Calculations with mTASK (VASP 6.6.1) were run on one candidate after the other to find which of 14 crystals of four elements has a band gap of 3.991 eV, with a tolerance of 0.200 eV. For every crystal, the structure entering these calculations had first been relaxed with HSE06.

The mean atomic mass is already known for every candidate and is listed below.

```
candidate	mean atomic mass (u)
Mg2CdHg2Te5 (C222)	120.02
Cu2ZnSnS4 (I-4)	54.93
Mg2GaAgS4 (I-42m)	44.31
ZnCu2GeS4 (Ama2)	49.17
Mg2InAgS4 (I-42m)	49.94
Cs3RbPb4Br12 (Im-3m)	113.59
NaLiCO3 (P6_3/mmc)	14.99
ScTaPb2O6 (P2_1/c)	73.63
ZnBeTeSe (I-4m2)	70.24
BaZrAl2O6 (R32)	37.85
CsRbPb2Br6 (P4/mmm)	111.22
Li2InBS4 (I-4)	33.47
Na3LiC2O6 (P-6m2)	16.33
MgSnBiP (I2_12_12_1)	95.74
```

The choice of candidates was guided by earlier results for crystals of four elements, in which those with a higher mean atomic mass mostly show a smaller band gap.

1. The first candidate is NaLiCO3, with a calculated band gap of 7.216 eV.
2. Too high. A crystal with a higher mean atomic mass is chosen, ScTaPb2O6 (73.63 u), and gives 4.056 eV.

This crystal is therefore the one sought, and the search ends here.